This entry tracks the search for the isotropic strain that brings the band gap of ZnF2 (rutile) to 3.36 eV, within 0.01 eV, using PBEsol calculations in the unnamed plane-wave code. We only have calculations at 0, +0.6, +1.2, +1.8, +2.4 and +3 %, so those are the settings to choose from.

The first run, at 0 %, gives 3.45 eV. An extreme setting was tried first. The value there is too high. Only one direction is left open. Setting +0.6 % is run next. It yields 3.44 eV. Since the last step helped but not enough, we push on to +1.8 %, which gives 3.39 eV. A straight line through the last two runs reaches the target at about +2.52 %. The nearest available setting is +2.4 %, which gives 3.36 eV. This is close enough to the target of 3.36 eV, and the search ends after four runs.

The table below lists every run from the text above, from first to last.

```
strain (%)  band gap (eV)
0                    3.45
0.6                  3.44
1.8                  3.39
2.4                  3.36
```